## Tuning the density of ZrHf3O8 (P-42m) by strain along [001] under uniaxial stress

We ask at which strain along [001] under uniaxial stress the density of ZrHf3O8 (P-42m) reaches 9.64 g/cm³, within 0.01 g/cm³, and answer with PET-OMat-S+D3(BJ) calculations in UPET. Runs are available at -3, -2, -1 and 0 % and at no other setting.

The first run, at 0 %, gives 9.41 g/cm³. With the value too low, the study turns to the side that the physics favours, because stretching a crystal usually lowers its density. It runs −2 % and obtains 9.57 g/cm³.

The last two runs define a straight line that hits the target at about −2.9 %. We calculate at the nearest available setting, −3 %, which gives 9.64 g/cm³. This is within the tolerance, so the search ends.